The task is to find which of 9 crystals of space group I4/m has a density of states near the Fermi level of 0.50 states/eV per atom, within 0.02 states/eV per atom. The density of states near the Fermi level is calculated for one candidate at a time with PBE in GPAW.

Values of volume per atom for each candidate, from earlier calculations, are listed below.

| candidate | volume per atom (Å³) |
|---|---|
| Ni4Mo | 11.682 |
| Re5As4 | 16.982 |
| Ti4O5 | 10.233 |
| Sr2HfRuO6 | 13.193 |
| Sr2TiMoS6 | 21.310 |
| Li4NbO4 | 11.079 |
| Li4RhH4 | 9.000 |
| Nb4N5 | 11.256 |
| Sr2PdIrO6 | 13.306 |

The selection uses a trend from earlier results for crystals of space group I4/m: where the volume per atom is larger, the density of states near the Fermi level is mostly higher.

First run: Li4NbO4, with a density of states near the Fermi level of 0.03 states/eV per atom.

The result falls short of the target. The next candidate has a larger volume per atom: Re5As4 (16.982 Å³), which gives 0.67 states/eV per atom.

Too high. Moving to a smaller volume per atom, the next run is Sr2PdIrO6 (volume per atom 13.306 Å³), with a result of 0.42 states/eV per atom.

The three runs completed do not yield the wanted crystal. Taken together with the search rule, they bound its volume per atom between 13.306 Å³ and 16.982 Å³. None of the candidates not yet computed has a volume per atom in that interval, so the search stops here. The closest result was Sr2PdIrO6's, at 0.42 states/eV per atom.